## The volume per atom of Al2CoCu2 (R3m) as a function of biaxial strain in the (0001) plane

At what biaxial strain in the (0001) plane does the volume per atom of Al2CoCu2 (R3m) reach 13.43 Å³ within 0.03 Å³? Runs with EAM in LAMMPS settle this. Calculations are available only at -1, 0, +1 and +2 %, so the answer must be chosen from these settings.

A first calculation at 0 % yields 13.60 Å³. The value so far is too high. Since stretching a crystal usually gives it more volume, the next run uses -1 %, which gives 13.42 Å³. With this result inside the tolerance, the search stops.